We want the biaxial strain in the (111) plane at which LuH2 (fluorite) has a density of 9.54 g/cm³, to within 0.01 g/cm³, and we find it with r2SCAN calculations in VASP. Only -1, -0.5, 0, +0.5 and +1 % are available as settings for the runs.

We start at 0 % and get 9.39 g/cm³. Physics gives a clear hint here, since stretching a crystal usually lowers its density. As the value so far is too low, the next step is -0.5 %, which yields 9.46 g/cm³. The last two runs, joined by a straight line, reach the target at roughly -1.07 %. So the next run is at -1 %, the nearest setting available, giving 9.54 g/cm³. This is close enough to the target of 9.54 g/cm³, and the search stops.